Here there are 10 crystals of space group P-6m2, and the goal is the one whose shear modulus comes to 43.66 GPa, within 4.00 GPa. Each candidate is calculated separately with PET-OMAD-S, using UPET 0.3.1. The earlier calculations give us the formation energy of every candidate, as the table shows:

```
candidate    formation energy (eV/atom)
Cu2BiSb                          0.0400
WMo3N4                          -0.5877
Al4P2S3                         -0.5261
K2Be2BiAs                       -0.1824
Na8Mg3InPb4                     -0.1479
Zr4AlIn                         -0.3261
Sc5GaN6                         -1.6671
BaScGeH                         -0.5877
TiTaSi2                         -0.4671
Hf2NbMoN4                       -1.3463
```

What guides the choice is a trend in earlier results for crystals of space group P-6m2: where the formation energy is higher, the shear modulus is mostly lower.

Our first pick is Na8Mg3InPb4. It comes out at 13.17 GPa.

The value is too low. The next choice is therefore TiTaSi2, which has a lower formation energy of -0.4671 eV/atom, and its result is 72.32 GPa.

The linear estimate from the last two results is a formation energy of about -0.3124 eV/atom. Of those left, Zr4AlIn is nearest, with -0.3261 eV/atom, and it comes out at 45.93 GPa.

That matches the target of 43.66 GPa, so this is the crystal the search was after.